This search varies the biaxial strain in the (001) plane for MgSn5O6 (P4mm) until its in-plane stress comes within 0.100 GPa of -0.849 GPa. Each run uses CHGNet 0.3.0+D3(BJ) in the chgnet package. Runs are possible only at -1.5, -0.75, +0.75 and +1.5 %.

The first try uses +1.5 % and yields 1.139 GPa. The current result is too high. It is known that more stretching needs more tensile stress. This points to -0.75 %, which gives -0.866 GPa. This meets the target of -0.849 GPa within the tolerance, and the search stops. By interpolation between the runs, exactly -0.849 GPa would lie near -0.731 %.